**Ga2O3 (C2/m): volume per atom as controlled by pressure**

The question addressed here is what pressure gives Ga2O3 (C2/m) a volume per atom of 10.934 Å³, to within 0.030 Å³. Each step is a calculation with GFN1-xTB, carried out in tblite. The available settings are limited to 0, 1.5, 3 and 6 GPa.

Starting at 0 GPa, the value obtained is 11.182 Å³. The current value is too high, and pressure lowers the volume per atom. The search therefore continued with 3 GPa, which produced 10.916 Å³. The result at 3 GPa, 10.916 Å³, is within tolerance. In total, two runs were needed.